The aim was to find the volume per atom for which the pressure of HfGe (CsCl type) equals -5 GPa within 1 GPa. All runs used PBEsol in the unnamed plane-wave code. Calculations are available only at the following settings: 17.994, 18.353, 18.736 and 21.453 Å³.

The search started at 21.453 Å³ with a result of -15 GPa. It is known that a smaller volume means a higher pressure. As the value so far was too low, the search moved to 18.736 Å³, where the result was -5 GPa. This lies within the tolerance of the target value, and the search therefore stops here.